A target formation energy among crystals that contain phosphorus

Calculations with LDA in VASP are used to find which of 11 crystals that contain phosphorus has a formation energy of -1.19 eV/atom, within 0.04 eV/atom. They are made for one candidate at a time.

Previous calculations provide the volume per atom for all candidates. They are shown in the table that follows.

```
candidate,structure,volume per atom (Å³)
Al2In2PN3,Pmm2,14.54
Al2Ga3As2P3,Cm,20.75
Al4PN3,P-43m,12.39
Ba2SbPTe6,Fm-3m,33.25
InPS4,I-4,22.63
NaCd4P3,R-3m,21.36
ZrP,P6_3/mmc,17.88
Al4PN3,P3m1,12.25
Ga2PN,P-4m2,15.00
Ga7InP8,P3m1,20.24
Cd3BiAs2P,P-6m2,28.93
```

Among crystals that contain phosphorus, a larger volume per atom has mostly gone together with a higher formation energy in earlier results, and the search makes use of this. The search starts with Al2Ga3As2P3. Its formation energy is -0.43 eV/atom. The result lies above the target. We therefore turn to a crystal with a smaller volume per atom, namely Al4PN3 (P3m1) (12.25 Å³), and obtain -1.21 eV/atom. This crystal is therefore the one we were looking for.